Determination of the biaxial strain in its plane at which CrSiTe3 (single layer) attains a prescribed band gap

For CrSiTe3 (single layer), the biaxial strain in its plane is sought at which the band gap amounts to 0.647 eV, with a tolerance of 0.010 eV. Calculations with PBE in VASP serve to find it. The settings open to calculation are restricted to 0, +1, +2 and +3 %.

At 0 %, the first run yields 0.539 eV. The first run was made at the outermost setting available, and the value it gave lies below the target. Only settings on one side therefore remain, and the next run is made at +2 %, which gives 0.758 eV.

If the last two runs are joined by a straight line, the target is reached at about +1.0 %. The nearest setting that can be used is +1 %, where the value is 0.653 eV. Since this falls within the tolerance, the search is complete, three runs having been made.